The task is to find the biaxial strain in the (0001) plane at which Si6Ge7Sn (R3) has a strain normal to the plane of 0.663 %, within 0.070 %, using PBEsol in GPAW. Calculations are available only at the following settings: -1.6, -0.8, +0.8 and +1.6 %.

A first run is made at +1.6 %. It gives −0.648 %. Because a crystal that is stretched in a plane usually gets thinner across it and the value so far is too low, +0.8 % is the setting to try next. It gives −0.329 %. The last two runs, joined by a straight line, meet the target at about −1.69 %. The run at −1.6 %, the nearest available, gives 0.711 %. The result meets the target of 0.663 % within the tolerance, so no further run is needed. The search took three runs.